### Looking through crystals of three elements for a target shear modulus

The goal here is to find, among 13 crystals of three elements, a crystal with a shear modulus of 203 GPa, within 3 GPa. Each candidate is calculated separately with PET-OMat-S in UPET 0.3.1. The table below collects the volume per atom of the candidates, taken from earlier calculations.

```json
[
  {"candidate": "V2Zn5Pt", "structure": "C222", "volume per atom (Å³)": 14.503},
  {"candidate": "TiMo3N4", "structure": "P-6m2", "volume per atom (Å³)": 9.987},
  {"candidate": "MnPdS2", "structure": "Pmm2", "volume per atom (Å³)": 19.299},
  {"candidate": "Nb2V3Mo3", "structure": "Pmm2", "volume per atom (Å³)": 15.519},
  {"candidate": "La4Ga2N5", "structure": "C2/m", "volume per atom (Å³)": 17.959},
  {"candidate": "K2LiAs", "structure": "Cmcm", "volume per atom (Å³)": 31.116},
  {"candidate": "BaNbO3", "structure": "cubic perovskite", "volume per atom (Å³)": 14.316},
  {"candidate": "Co2NiCu", "structure": "R-3m", "volume per atom (Å³)": 11.059},
  {"candidate": "VGaO4", "structure": "C2/m", "volume per atom (Å³)": 11.876},
  {"candidate": "La2ZnPt", "structure": "P4/mmm", "volume per atom (Å³)": 25.927},
  {"candidate": "V3Al3P8", "structure": "R3", "volume per atom (Å³)": 22.101},
  {"candidate": "Co4NiRh", "structure": "Cm", "volume per atom (Å³)": 11.485},
  {"candidate": "CrRu3Si4", "structure": "R3", "volume per atom (Å³)": 13.051}
]
```

The choice of candidate is guided by earlier results for crystals of three elements, in which a larger volume per atom mostly came with a lower shear modulus.

1. We begin with La4Ga2N5. Its shear modulus comes out as 36 GPa.
2. That is too low. Moving to a smaller volume per atom, we take Co2NiCu, whose volume per atom is 11.059 Å³. Its result is 81 GPa.
3. Since the result is below the target, we look for a smaller volume per atom. TiMo3N4, at 9.987 Å³, gives 205 GPa.

This result meets the tolerance, so this crystal is the one we wanted.